For TaB2 (P6/mmm), the minimum optical phonon frequency depends on shear strain between [11-20] and [1-100]. Which value gives 383 cm⁻¹, within 2 cm⁻¹? PBE calculations in CP2K 2026.2 decide. Each run must use one of the listed settings. These are 0, +1.12, +2.25 and +3.38 %.

First try: 0 %. This gives 403 cm⁻¹. Because the first run sat at the end of the range and came out too high, only one side can be searched. +2.25 % is tried next. It yields 384 cm⁻¹. The result matches 383 cm⁻¹ within the tolerance. We stop here.